This entry determines the share of Te replaced by Se at which Cd3HgTe3S (R3m) attains a bulk modulus of 47.26 GPa, within a tolerance of 0.30 GPa. The calculations use Stillinger-Weber and were run in LAMMPS 22 Jul 2025. The available settings are restricted to 0, 33.3, 66.7 and 100 %, and no intermediate values can be computed.

Starting at 100 %, one obtains 55.33 GPa. The next run uses 66.7 % and gives 52.26 GPa. It was chosen because the first run, at a setting at one end of the range, had given a value that was too high, which left only settings on one side. Drawing a straight line through the two most recent results, one expects the target at roughly 12 %. At 0 %, the nearest setting to this, the value is 46.60 GPa. Since the results at 0 % and 66.7 % lie on either side of the target, a setting between them, 33.3 %, is chosen next. The value obtained is 48.22 GPa. The search ends without a setting that satisfies the tolerance. The closest result, 46.60 GPa, belongs to 0 %. The target of 47.26 GPa lies between the results for 0 % and 33.3 %, and a straight line between them meets it at about 14 %.

For reference, every run is collected below in the order of execution.

| share replaced (%) | bulk modulus (GPa) |
|---|---|
| 100 | 55.33 |
| 66.7 | 52.26 |
| 0 | 46.60 |
| 33.3 | 48.22 |